The task is to find, among 15 films that contain potassium, a crystal with an electron affinity of 0.640 eV give or take 0.100 eV. We work through the candidates one by one, using HSE06@PBE in GPAW 26.7.0. Before these calculations, all structures were relaxed with r2SCAN. For each candidate, the band gap is already known from earlier calculations. The values are collected in the following table.

```
candidate       crystal structure    film  band gap (eV)
KYS2(11-20)                  R-3m   4.1 Å          4.091
KAuS(100)                    Cmcm   9.4 Å          2.919
KCSN(010)                    Pbcm  16.4 Å          5.341
KLuS2(11-20)                 R-3m   6.0 Å          3.052
K2PtBr6(111)                Fm-3m  17.3 Å          2.228
KSb2(010)                    C2/m   8.4 Å          0.692
KBrO3(11-20)                  R3m   5.9 Å          6.062
KClO3(11-20)                  R3m   8.6 Å          6.728
CsKF2(110)                 P4/mmm   8.6 Å          6.208
K5Br2Cl3(100)                C2/m  19.9 Å          5.078
KIO3(11-20)                   R3m  12.3 Å          4.223
KSrCO3F(11-20)              P-6m2  13.1 Å          5.334
KHgSe(001)                   C2/m   7.2 Å          1.504
KMgBi(100)                 P4/nmm   7.3 Å          0.843
RbKS3(100)                 Cmc2_1  11.0 Å          2.474
```

Earlier results for films that contain potassium show that those with a larger band gap mostly have a smaller electron affinity. We use this to guide the choice among the candidates. Our first calculation is for KSrCO3F(11-20), with a result of 1.523 eV. We are too high, which points to a crystal with a larger band gap. With 6.208 eV, CsKF2(110) fits, and it gives 0.675 eV. This is the crystal we were looking for.